This search looks among 10 crystals of space group R3m for a refractive index of 2.41, within 0.05, calculating one candidate at a time with PBE in VASP 6.6.1. The table below lists the minimum direct gap of each candidate, taken from earlier calculations.

| candidate | minimum direct gap (eV) |
|---|---|
| ScAlN2 | 3.14 |
| CsClO3 | 5.39 |
| CsNaICl | 3.51 |
| RbTaO3 | 3.17 |
| NaLiBrCl | 4.49 |
| RbBrO3 | 4.03 |
| NaCu3SO | 1.93 |
| HfTiPb2O6 | 2.77 |
| Al5As3P2 | 2.03 |
| TiSiC2 | 1.38 |

In earlier results for crystals of space group R3m, crystals with a larger minimum direct gap mostly show a lower refractive index, and the candidates are chosen accordingly.

1. First, TiSiC2 is calculated, giving 3.62.
2. CsNaICl follows, as its minimum direct gap of 3.51 eV is larger and the last result was too high. The result is 1.67.
3. Drawing a straight line through the last two results points to a minimum direct gap of about 2.70 eV. HfTiPb2O6, with 2.77 eV, is nearest among those left and gives 2.58.
4. The last two results, joined by a straight line, suggest a minimum direct gap near 2.91 eV. Next is ScAlN2 (3.14 eV), the closest remaining, with 2.44.

Here the result falls within the tolerance, identifying this crystal as the one looked for.